Screening crystals that contain oxygen for a specified elastic constant C12

Calculations with SCAN in VASP 6.6.1 are used to find, among 9 crystals that contain oxygen, one whose elastic constant C12 equals 129.17 GPa within 3.00 GPa. One candidate is calculated at a time.

The table below lists, for each candidate, the formation energy obtained in earlier calculations.

```
candidate                  formation energy (eV/atom)
Ba2ZrSnO6 (P4/mmm)                            −3.1074
Ba2TiPbO6 (Fm-3m)                             −2.7207
MgZrAl2O6 (P4/mmm)                            −3.0439
MgTiO3 (cubic perovskite)                     −2.8216
SrZrAl2O6 (P4/mmm)                            −3.3318
Ba2ZrPbO6 (P4/mmm)                            −2.8013
CaZrAl2O6 (P4/mmm)                            −3.3258
ZrAl2PbO6 (P4/mmm)                            −2.8652
YAlO3 (R32)                                   −3.4795
```

Among crystals that contain oxygen, a higher formation energy has mostly gone with a lower elastic constant C12 in earlier results, and the search uses this as a guide.

The first candidate is Ba2ZrSnO6, with an elastic constant C12 of 90.37 GPa.

Too low, so the search moves to a lower formation energy. YAlO3, with −3.4795 eV/atom, gives 157.34 GPa.

On a straight line through the last two points, the target corresponds to a formation energy of approximately −3.3230 eV/atom. The nearest remaining crystal, CaZrAl2O6 (−3.3258 eV/atom), gives 127.89 GPa.

The result is close enough to 129.17 GPa, so this is the crystal that was looked for. The search took three runs.